Using PBEsol in VASP 6.6.1, we calculate the surface energy of 12 films with (11-20) faces one at a time until one comes to 2.979 J/m², within 0.100 J/m².

Before starting, we gather the mean nearest-neighbour distances of the candidates from earlier calculations, as shown in the table below.

```
candidate           crystal structure   film  mean nearest-neighbour distance (Å)
Mg4GaBi(11-20)                   R-3m  7.0 Å                                 2.74
Mg2Cd2HgS5(11-20)                 R3m  4.1 Å                                 2.41
MgZnCd3Te5(11-20)                 R3m  6.8 Å                                 2.71
Al3Ga2As3P2(11-20)                R3m  7.9 Å                                 2.39
CoCu(11-20)                   WC type  3.7 Å                                 2.31
ZnNiSn2(11-20)                  P-3m1  8.3 Å                                 2.53
In3As2N(11-20)                   P3m1  8.1 Å                                 2.37
CoPt(11-20)                   WC type  6.7 Å                                 2.46
V2AlC(11-20)                 P6_3/mmc  4.3 Å                                 2.11
VSiC2(11-20)                      R3m  4.6 Å                                 1.84
AlCuTe2(11-20)                   R-3m  4.0 Å                                 2.46
NbVCN(11-20)                     P3m1  8.7 Å                                 2.02
```

To choose the next candidate, we rely on a trend seen in earlier results for films with (11-20) faces: a larger mean nearest-neighbour distance mostly comes with a lower surface energy.

1. The first candidate is ZnNiSn2(11-20), and its surface energy comes out as 1.016 J/m².
2. Too low, so we move to a smaller mean nearest-neighbour distance and try NbVCN(11-20) (2.02 Å). Its result is 2.888 J/m².

This crystal meets the target of 2.979 J/m² within the tolerance, which ends the search after two runs.